Target: a band gap of 2.366 eV, within 0.200 eV, among 10 crystals of three elements. Candidates were calculated one by one with TASK in VASP 6.6.1. Relaxation of the structures had been done with HSE06 ahead of these runs.

Known values of the mean atomic mass for the candidates are as follows.

```
candidate  structure  mean atomic mass (u)
Na2CO3      P6_3/mcm                  17.7
SrMg2As2       P-3m1                  57.2
Mg5CdO6        P-6m2                  27.5
ScAgO2          R-3m                  46.2
LiScO2          R-3m                  21.0
MgSiO3          Cmcm                  20.1
CdHgS2        Pna2_1                  94.3
MgGeO3          Cmcm                  29.0
Zn6SeS5        P-62m                  52.6
CuScO2          R-3m                  35.1
```

Earlier results for crystals of three elements suggest that the band gap is mostly smaller where the mean atomic mass is higher, and the search uses this as a guide. The first candidate is CdHgS2, with a band gap of 1.474 eV. The value is too low, so the next candidate, SrMg2As2, has a lower mean atomic mass (57.2 u). It yields 2.481 eV. This meets the target of 2.366 eV, so it is the crystal in question.